Selecting from crystals of space group P4/mmm by shear modulus

Among 13 crystals of space group P4/mmm, we look for one with a shear modulus of 33 GPa, within 2 GPa. The shear modulus is calculated with PET-OMat-S using UPET, for one candidate after another. The following table shows the mean nearest-neighbour distance of the candidates, as found in earlier calculations.

```
candidate     mean nearest-neighbour distance (Å)
CoWSi2                                     2.5486
Ca4Mn2Ga2O11                               2.0431
MnCu3                                      2.5602
Al8CoCuRu2                                 2.4832
Ca2TiNiO6                                  2.0437
Ba2HfMnO6                                  2.1835
ZrHfN2                                     2.2821
Ge2SeS                                     2.7806
Al3CuRu2                                   2.5653
InCo6BiN2                                  2.1069
CsYHf2O6                                   2.2144
NbZn2Fe                                    2.6582
RbPbI2Br                                   3.3435
```

In earlier results for crystals of space group P4/mmm, the mean nearest-neighbour distance and the shear modulus have mostly moved in opposite directions, so that a larger mean nearest-neighbour distance usually means a lower shear modulus. We follow this pattern when choosing the next candidate. For the first candidate, Ba2HfMnO6, the shear modulus is 93 GPa. This is above the target. A larger mean nearest-neighbour distance should help. Ge2SeS has a mean nearest-neighbour distance of 2.7806 Å, and its result is 34 GPa. Since the result lies within the tolerance of the target, this is the crystal we were searching for.